Which strain along [001] under uniaxial stress gives Hf2N (rutile) the wanted mean nearest-neighbour distance

The goal is the strain along [001] under uniaxial stress that brings the mean nearest-neighbour distance of Hf2N (rutile) to 2.227 Å, with a tolerance of 0.001 Å. The runs use PBE in VASP. Our setup supports runs at 0, +1, +2 and +3 % only.

At 0 %, the first calculation yields 2.232 Å.

An extreme setting gives the first value, and that value is too high. The search therefore continues on the one remaining side with +1 %, which returns 2.227 Å.

This lies within the tolerance of the target, so the search ends here.